**Adjusting the biaxial strain in the (001) plane to obtain the required band gap in CaSO4 (Cmcm)**

This section determines, by r2SCAN calculations in VASP, the biaxial strain in the (001) plane that brings the band gap of CaSO4 (Cmcm) to 7.031 eV with a tolerance of 0.010 eV. Runs may be carried out at -2.4, -1.6, -0.8 and 0 %, and at no other settings.

The search begins at 0 %, where the value is 6.904 eV. Next is -1.6 %, which gives 7.034 eV. It was chosen because the first run, at an extreme of the range, gave a value below the target, so only one side of the range was left to search. This is within tolerance of the target, so the search ends here. By interpolation between the calculated points, the value would equal 7.031 eV at roughly -1.563 %.